This section finds the biaxial strain in the (0001) plane giving WMoSe4 (P-6m2) a minimum direct gap of 1.21 eV, within 0.02 eV, using rev-vdW-DF2 calculations in CP2K 2026.2. The permitted settings are -0.8, 0, +0.8 and +1.6 %. No other values can be requested.

At −0.8 %, the first calculation yields 1.34 eV. After the first run, at a boundary setting, the value exceeded the target. The search continues on the one remaining side with +0.8 %, which yields 1.18 eV. The target lies between the results at −0.8 % and +0.8 %. The next run, at 0 %, gives 1.26 eV. Between 0 % and +0.8 %, which are neighbours in the set of settings, the result crosses 1.21 eV without coming within the tolerance. Closest: +0.8 %, 1.18 eV. Estimated position of 1.21 eV by linear interpolation: about +0.50 %.

The following table lists every run described above, in order of execution.

```
strain (%)  minimum direct gap (eV)
−0.8                           1.34
0.8                            1.18
0                              1.26
```